I am looking for a crystal among 9 crystals with the fluorite structure that contain oxygen whose lattice parameter a is 5.46 Å, within 0.01 Å. Each candidate is calculated in turn with PET-OMat-S in UPET. For all candidates the mean atomic mass is known in advance:

```
candidate,mean atomic mass (u)
MoO2,42.6
CeO2,57.4
SiO2,20.0
VO2,27.6
HfO2,70.2
TiO2,26.6
SnO2,50.2
ZrO2,41.1
MgO2,18.8
```

The choice is guided by earlier results for crystals with the fluorite structure that contain oxygen. In these, crystals with a higher mean atomic mass mostly also have a larger lattice parameter a.

MoO2 is calculated first and gives 4.99 Å. Since the value is too low, a higher mean atomic mass is needed. CeO2 has 57.4 u and gives 5.46 Å. So this is the crystal that fits the target of 5.46 Å. The search ends after two runs.